## Which share of Si replaced by Ge yields the wanted transverse speed of sound in Si (diamond)

The goal is the share of Si replaced by Ge at which Si (diamond) has a transverse speed of sound of 4.241 km/s, to within 0.200 km/s. Each run uses Tersoff in LAMMPS 22 Jul 2025. Runs are possible only at 0, 37.5, 50, 87.5 and 100 %.

At 0 %, the result is 4.712 km/s.

The value from the first run is too high. That run used an extreme setting, so every remaining setting lies on one side. We try 50 % next and get 3.806 km/s.

The linear estimate from the last two runs is about 26 %. We take 37.5 %, the nearest available, and obtain 3.955 km/s.

No available setting works. The results for 0 % and 37.5 % straddle the target of 4.241 km/s, yet neither is within the tolerance. We report 37.5 %, which gives 3.955 km/s. A linear estimate places the target at about 23 %.